For Si3N4 (P6_3/m) I look for the pressure that brings the volume per atom to 10.06 Å³ within 0.02 Å³. The runs are r2SCAN calculations done in the unnamed code. For this question I am restricted to runs at 0, 3, 6 and 9 GPa.

At 0 GPa the result is 10.40 Å³.

I next try 3 GPa, because the current value is too high and pressure lowers the volume per atom. The run gives 10.28 Å³.

From the last two runs, a straight line points to about 8.5 GPa. At 9 GPa, the nearest available setting, the result is 10.06 Å³.

This result lies close enough to 10.06 Å³, and the search ends after three runs.